Using PET-OMat-S in UPET, we look for the share of Ni replaced by Pd at which the density of NiSi2 (fluorite) equals 5.017 g/cm³ to within 0.040 g/cm³. For this question the available settings are 0, 25, 50, 75 and 100 %. Intermediate values cannot be run.

Our starting point is 75 %, which gives 5.351 g/cm³. Since the result is too high and the direction is not yet known, a second run follows at 25 %, giving 4.993 g/cm³. Since this is within the tolerance, we stop here. For reference, interpolating between runs gives about 28.4 % as the setting for exactly 5.017 g/cm³.